### Candidates for a target density of states near the Fermi level among crystals of three elements

This section searches 11 crystals of three elements for one with a density of states near the Fermi level of 0.408 states/eV per atom to within 0.030 states/eV per atom, calculating the density of states near the Fermi level of each candidate in turn with r2SCAN in Quantum ESPRESSO 7.5. Lattice parameters and atomic positions come from an earlier relaxation with PBEsol. For all candidates the mean atomic mass is available in advance, as listed below.

| candidate | structure | mean atomic mass (u) |
|---|---|---|
| Ni6Si2C | P-62m | 46.70 |
| TiMo2Si6 | C222 | 45.36 |
| NbReSi | P-62m | 102.40 |
| TiNbS4 | R-3m | 44.84 |
| NiPtRu2 | P4/mmm | 113.98 |
| Ti2NbMo3 | Cmmm | 79.42 |
| Mn2FeNi | P4mm | 56.10 |
| Fe3NiN | Pm-3m | 48.05 |
| Zn3Cu2O5 | R3m | 40.32 |
| NiIrSi4 | P4/mmm | 60.54 |
| ScVSi2 | Pmc2_1 | 38.02 |

Among crystals of three elements, a higher mean atomic mass mostly goes with a higher density of states near the Fermi level, according to earlier results. The choice of the next candidate follows this trend.

The search begins with NiPtRu2, for which the calculated density of states near the Fermi level is 1.556 states/eV per atom. Too high. Moving to a lower mean atomic mass, Zn3Cu2O5 (40.32 u) is calculated next and gives 0.526 states/eV per atom. The result is too high. ScVSi2, with a lower mean atomic mass of 38.02 u, follows and gives 0.308 states/eV per atom. The closest result was that of ScVSi2, 0.308 states/eV per atom. By the computed values and the search rule, the wanted mean atomic mass lies between 38.02 u and 40.32 u. The list of untried candidates contains none in this range, and the search ends here without a match.